The aim is to find, among 13 crystals of space group P4/nmm, a crystal with an elastic constant C13 of 99 GPa, allowing 4 GPa. Calculations with MACE-MPA-0 in MACE are done for one candidate after another. Earlier calculations give the mean nearest-neighbour distance of each candidate, as listed in the following table.

```
candidate   mean nearest-neighbour distance (Å)
CoCu                                      2.473
ZrSiO                                     2.288
EuAgPdAs2                                 2.717
ZrCoGe2                                   2.573
CrWN                                      2.000
LaYH2O2                                   2.328
ZrSiSe                                    2.708
ZrSiS                                     2.618
Pd2IrRuGe2                                2.447
TiPdSi                                    2.588
NiWGe                                     2.434
BaMgGa                                    3.132
SrGeN2                                    2.059
```

For crystals of space group P4/nmm, earlier results indicate that the elastic constant C13 is mostly lower where the mean nearest-neighbour distance is larger. This relation helps in choosing which candidate to try.

1. For CoCu, the first candidate, the calculated elastic constant C13 is 119 GPa.
2. As the value is too high, the next candidate should have a larger mean nearest-neighbour distance. For ZrSiS, with 2.618 Å, the calculation gives 64 GPa.
3. From a linear estimate based on the last two results, the target should lie at a mean nearest-neighbour distance near 2.526 Å. The nearest remaining candidate, ZrCoGe2 at 2.573 Å, gives 101 GPa.

At 101 GPa, ZrCoGe2 satisfies the target, so the search stops here.